Find which of 16 crystals of space group I-4 has a minimum direct gap within 0.2 eV of 7.1 eV. Each candidate is calculated in turn, using PBE in GPAW. The following table lists the mean nearest-neighbour distance for each candidate, taken from earlier calculations.

| candidate | mean nearest-neighbour distance (Å) |
|---|---|
| Sr2WMoO8 | 1.925 |
| YNbSi2O8 | 1.754 |
| SrCaTiSnO6 | 2.095 |
| LaLuNb2O8 | 1.961 |
| TiCu2PbSe4 | 2.508 |
| Cu2HgSiS4 | 2.269 |
| Cu2SiPbSe4 | 2.454 |
| Ga2HgS4 | 2.366 |
| LaScTa2O8 | 1.973 |
| ZnAl2Se4 | 2.436 |
| SiCO4 | 1.437 |
| AlGaCu2Se4 | 2.442 |
| Zr2HfSiO8 | 1.899 |
| ScPO4 | 1.620 |
| Ga2CdSe4 | 2.494 |
| LaScNb2O8 | 1.954 |

For crystals of space group I-4, earlier results show the minimum direct gap is mostly smaller where the mean nearest-neighbour distance is larger. That points the way.

The calculation for ScPO4, taken first, gives 5.2 eV.

The value is too low. Moving to a smaller mean nearest-neighbour distance, SiCO4 (1.437 Å) gives 7.1 eV.

That is close enough to the target, so this crystal is the answer.